### Data for crystals that contain zinc: locating a given band gap

Among 12 crystals that contain zinc, one with a band gap of 1.85 eV is wanted, to within 0.10 eV. The band gap is obtained for each candidate in turn with HSE06@PBE, using GPAW. Before these calculations, the crystal structures were relaxed with LDA.

Known values of mean atomic mass for the candidates are as follows.

```
candidate   structure  mean atomic mass (u)
Zn5Cd3O8         Amm2                 49.51
Mg3ZnO4        P4/mmm                 25.29
ZnCd3Se4           Cm                 89.81
Mg6ZnCdSe8       Cmmm                 59.71
MgZn2Se3         Imm2                 65.33
ZnO          wurtzite                 40.69
Na2Zn3Te4       P-43m                 83.61
ZnCdTe2           R3m                108.25
MgZn2Te3         Imm2                 89.64
Mg7ZnO8          Cmmm                 22.72
ZnAg2GeS4         I-4                 60.25
MgZn2CdO4          Pm                 41.43
```

In earlier results for crystals that contain zinc, a smaller band gap was mostly found where the mean atomic mass was higher. This relation, limited to crystals that contain zinc, is used to select candidates.

1. The first candidate is Mg3ZnO4, with a band gap of 4.79 eV.
2. The value is too high. A crystal with a higher mean atomic mass is taken next, Na2Zn3Te4 (83.61 u), and gives 1.90 eV.

Being within the tolerance, this crystal satisfies the search, and no further candidates are examined.